# Selecting one of the crystals of space group P-43m by its mean nearest-neighbour distance

The question was which of 13 crystals of space group P-43m had a mean nearest-neighbour distance of 2.56 Å, within 0.04 Å. The mean nearest-neighbour distance was calculated with LDA in CP2K, one candidate at a time.

Already known for all candidates was the mean atomic mass, as shown in the following table.

```
candidate  mean atomic mass (u)
B4SbP3                     32.2
SnC7                       25.3
Mg3ZnTe4                   81.1
Hg4SeS3                   122.2
AlGa3Sb4                   90.4
Hg4Se3S                   133.9
Al3InP4                    40.0
Ge7C                       65.1
AlCuF4                     27.8
Ga3InSb4                  101.4
SiSn7                     107.4
Hg4Te3Se                  158.0
Mg3Cu3As4                  56.3
```

Earlier results for crystals of space group P-43m had shown that those with a higher mean atomic mass mostly had a larger mean nearest-neighbour distance, and this guided the choice.

A first calculation, for Hg4Te3Se, gave a mean nearest-neighbour distance of 2.72 Å.

As the value was above the target, Hg4Se3S was calculated next, having a lower mean atomic mass, 133.9 u. It gave 2.57 Å.

With this, the crystal in question had been found, and the search concluded.